## Which of the crystals of space group P3m1 comes closest to the wanted band gap

This page tracks a search through 15 crystals of space group P3m1 for a band gap of 0.876 eV within 0.060 eV, with each candidate calculated separately in Quantum ESPRESSO at the PBEsol level.

We start from the formation energy of each candidate, which earlier calculations provide, as shown in the following table.

```
candidate    formation energy (eV/atom)
AlCuIrRu                        −0.0739
MgZn5Se6                        −0.7454
Mg2Cd2TeSe3                     −0.7859
MgPbSeS                         −0.7610
Mg2TeSe                         −0.9973
Al2AsP                          −0.4960
Mg4Cd4Te7Se                     −0.6160
Ga3AsPN                         −0.1785
InCuPd2                         −0.0206
Al3Sb2P                         −0.2049
HfSi7C8                         −0.1833
TiMoGe                          −0.0503
Al2In4Sb3P3                     −0.1391
Al3CoPt4                        −0.5238
Ga2In2Sb3P                      −0.0997
```

The choice is guided by a pattern seen in earlier results for crystals of space group P3m1: a higher formation energy mostly comes with a smaller band gap.

Starting with Mg2TeSe, the band gap is 1.704 eV. Because the result is too high, we choose Mg4Cd4Te7Se next, whose formation energy of −0.6160 eV/atom is higher. Its value is 1.106 eV. From a straight line through the previous two points, the target should correspond to a formation energy near −0.4693 eV/atom. Al2AsP, with −0.4960 eV/atom, is the closest candidate left and comes out at 1.588 eV. With Al2AsP the value moved the wrong way, so factors other than the formation energy must play a part. The search goes on. Because the result is too high, we choose Al2In4Sb3P3 next, whose formation energy of −0.1391 eV/atom is higher. Its value is 0.000 eV. Because the result is too low, we choose HfSi7C8 next, whose formation energy of −0.1833 eV/atom is lower. Its value is 0.880 eV. Since the result agrees with the target value, 0.876 eV, within the tolerance, this is the crystal we wanted.